At which pressure does the change in volume per atom of NaNbSO2 (P4/mmm) come to −8.446 %, within 0.400 %? Calculations with PBEsol in the unnamed code are used to answer this. Results can be obtained for 5, 10, 15 and 20 GPa, and for no setting in between or beyond.

The first run, at 20 GPa, gives −10.662 %.

Starting from an extreme setting gave a value that is too low. That leaves settings on one side only, and the next run, with 15 GPa, gives −8.531 %.

The value falls inside the tolerance, which ends the search.